Among 14 crystals of space group Amm2 that contain oxygen, we looked for a maximum zone-centre phonon frequency without LO shift of 555 cm⁻¹, within 20 cm⁻¹. The maximum zone-centre phonon frequency without LO shift was computed with PET-MAD-S 1.6 in UPET for one candidate at a time.

For each candidate, the mean nearest-neighbour distance is known from earlier calculations, as shown in the following table.

```
candidate   mean nearest-neighbour distance (Å)
Ta2NbAsO10                                 1.81
VInPb2O6                                   1.96
VAlPb2O6                                   1.94
Ta3VO10                                    1.82
Ta3NbO10                                   1.87
Ta2NbVO10                                  1.81
Ta2NbSbO10                                 1.87
TiWO5                                      1.87
IrWO5                                      1.88
ScVPb2O6                                   1.95
W3MoO12                                    1.81
PbZrO3                                     2.10
SnPbO3                                     2.11
Ta2NbBiO10                                 1.89
```

The choice of candidates followed a trend from earlier results for crystals of space group Amm2 that contain oxygen. In these, the maximum zone-centre phonon frequency without LO shift mostly falls as the mean nearest-neighbour distance rises.

We began with TiWO5, which gives 872 cm⁻¹.

To lower the result, we chose PbZrO3, whose mean nearest-neighbour distance is larger (2.10 Å). This gives 557 cm⁻¹.

PbZrO3 gives 557 cm⁻¹, which meets the target of 555 cm⁻¹. In total we made two runs.